Pressure required for a target lattice parameter c in Sc6InN7 (Immm)

This search determines the pressure that gives Sc6InN7 (Immm) a lattice parameter c of 22.25 Å within 0.02 Å. Each run is a MACE-MPA-0 calculation in MACE. Results can be obtained for 0, 3, 6, 9 and 12 GPa, and for no setting in between or beyond.

At 0 GPa, the first calculation gives 22.37 Å. The next run uses 3 GPa and gives 22.25 Å. It was chosen because the value so far is too high and pressure usually shortens the lattice parameters. This is within the tolerance, and the search ends here.